The aim is to find the strain along [11-20] under uniaxial stress at which Zn5Te2S3 (R3m) has a volume per atom of 22.776 Å³ within 0.020 Å³, using PET-MAD-S 1.6 calculations in UPET. Runs are available only at -3, -2, -1 and 0 %.

A first calculation at 0 % yields 22.998 Å³. The result so far is too high. Since stretching a crystal usually gives it more volume, the next run uses -1 %, which gives 22.884 Å³. From the last two runs, a straight line places the target at roughly -1.9 %, so the nearest available setting, -2 %, is run next and gives 22.779 Å³. The search is complete after three runs, since this value is within the tolerance.